This section looks for a crystal among 11 crystals of space group Pnc2 whose mean nearest-neighbour distance is 2.4976 Å, within 0.0060 Å. Candidates are calculated one after another with PET-OMat-S in UPET 0.3.1. The following table lists the known mean atomic mass of each candidate.

```
candidate  mean atomic mass (u)
VSnO4                     38.94
TiTaO4                    48.80
ZnWSe4                    94.18
HfTiO4                    48.39
ScTaO4                    48.32
VWO4                      49.80
TiSnO4                    38.43
TiVO4                     27.13
TaVO4                     49.31
TaAlO4                    45.32
HfSnO4                    60.20
```

The choice of candidates follows a pattern seen in earlier results for crystals of space group Pnc2: a higher mean atomic mass mostly comes with a larger mean nearest-neighbour distance.

A first calculation for VSnO4 yields a mean nearest-neighbour distance of 1.9429 Å. Too low. The search turns to ZnWSe4, whose mean atomic mass of 94.18 u is higher, and finds 2.4956 Å. This crystal is the one that was looked for, found after two runs.